Screening crystals that contain sulfur by maximum zone-centre phonon frequency without LO shift

We search 9 crystals that contain sulfur for a maximum zone-centre phonon frequency without LO shift of 400.75 cm⁻¹ within 6.00 cm⁻¹, computing one candidate at a time with LDA in the unnamed plane-wave code.

For each candidate we already know the volume per atom from previous calculations, as the table shows.

```
candidate    structure  volume per atom (Å³)
FeRuS4            P2/m                  13.8
HfSeS             P3m1                  22.0
PtS2         CdI2 type                  16.6
ZrHfS4           P-4m2                  19.4
Hg3TeS2         I4/mmm                  22.1
Zn8Te2Se3S3       P3m1                  21.7
Ru2PS2Br          P2_1                  15.5
Mg2HgSeS2           Cm                  23.8
MgZnS2           P-4m2                  20.2
```

Among crystals that contain sulfur, those with a larger volume per atom mostly have a lower maximum zone-centre phonon frequency without LO shift in earlier results, and this guides our choice.

The search begins with PtS2. The calculation yields a maximum zone-centre phonon frequency without LO shift of 335.03 cm⁻¹.

Since the value falls short of the target, FeRuS4 comes next, with a smaller volume per atom of 13.8 Å³. It gives 492.31 cm⁻¹.

From a linear estimate, the target sits at a volume per atom of about 15.4 Å³. Ru2PS2Br, with 15.5 Å³, is the nearest candidate left and gives 463.87 cm⁻¹.

The search ends here without a match. The results so far and the rule that guides the search place the volume per atom of the wanted crystal between 15.5 Å³ and 16.6 Å³, but none of the untried candidates lies in that range. The closest result is that of Ru2PS2Br, at 463.87 cm⁻¹.